The aim is to find, among 12 films with (11-20) faces, one with a surface energy of 1.45 J/m² to within 0.08 J/m². Candidates are calculated one after another using PET-OMAD-S in UPET.

Known from earlier calculations, the mean nearest-neighbour distance of the candidates is as follows.

\begin{tabular}{lrrr}
\hline
candidate & crystal structure & film & mean nearest-neighbour distance (Å) \\
\hline
MgSnN2(11-20) & P3m1 & 6.8 Å & 2.0105 \\
AlBPN(11-20) & P3m1 & 11.1 Å & 1.7235 \\
NiRuGe4(11-20) & R-3m & 8.1 Å & 2.4119 \\
TiSi3C4(11-20) & P3m1 & 6.3 Å & 1.8350 \\
BeCdTeSe(11-20) & P3m1 & 10.4 Å & 2.3441 \\
In4As3N(11-20) & R3m & 4.1 Å & 2.4024 \\
AlGa2In2P5(11-20) & R3m & 4.0 Å & 2.3520 \\
InAg2Au(11-20) & P3m1 & 7.5 Å & 2.7662 \\
YAlO3(11-20) & R-3c & 5.3 Å & 1.9136 \\
ZnSnN2(11-20) & P-6m2 & 7.4 Å & 2.0491 \\
B2SbAs(11-20) & R3m & 8.9 Å & 2.0858 \\
TaNbC2(11-20) & P-6m2 & 9.2 Å & 2.0729 \\
\hline
\end{tabular}

Previous results show a trend within films with (11-20) faces: a larger mean nearest-neighbour distance mostly goes with a lower surface energy. The search uses this to choose. As a starting point, AlGa2In2P5(11-20) is calculated, giving a surface energy of 0.65 J/m². Since the result falls short of the target, the next candidate is MgSnN2(11-20), with a smaller mean nearest-neighbour distance of 2.0105 Å. Its result is 1.40 J/m². With this value inside the tolerance, the search is complete after two runs.